**The effective electron mass of crystals that contain gallium and the choice of a suitable crystal**

Using PBE in CP2K 2026.2, the effective electron mass is calculated for one candidate after another, in order to find which of 13 crystals that contain gallium reaches 0.13 mₑ within 0.01 mₑ. Before these calculations, the structures were relaxed with PBEsol. The values of band gap from earlier calculations are collected in the following table.

```
candidate,band gap (eV)
Sc2Ga3InN6 (P31m),2.0
CaGaTlN2 (Cm),0.6
Al5Ga3N8 (Cm),3.4
AlGa4In2N7 (Imm2),0.9
AlGa4N5 (I-4),2.2
Sc2GaIn3N6 (Cm),1.4
AlGa4In2P7 (Imm2),1.4
Al6GaSb7 (I-4m2),1.0
YGa3N4 (Amm2),1.0
LuGaO3 (C2/m),2.9
AlGaB2O6 (R-3),5.0
Ga3InB2P6 (P-4m2),0.4
AlGa2InO6 (P-3m1),2.2
```

Among crystals that contain gallium, a larger band gap has in earlier results mostly gone with a larger effective electron mass, and the search is guided accordingly.

For YGa3N4, the first candidate, the calculation gives 0.15 mₑ.

The result lies above the target. The next choice is therefore AlGa4In2N7, whose band gap of 0.9 eV is smaller. Its result is 0.13 mₑ.

The search is thus complete: this crystal meets the requirement within the tolerance.